Using PBEsol in GPAW, I vary the biaxial strain in its plane until the film height of SnSb2Te4 (single layer) is 11.09 Å to within 0.03 Å. I can only run the calculations at -1.5, 0, +1.5 and +3 %.

The first run, at 0 %, gives 10.99 Å.

That is too low, and one run does not tell me which way to go, so I made a second run at -1.5 %. It gives 11.16 Å.

End of search, no setting found. The results for the neighbouring settings -1.5 % and 0 % bracket 11.09 Å, yet both miss the tolerance. Best is -1.5 %, giving 11.16 Å. By linear interpolation the target would sit near -0.9 %.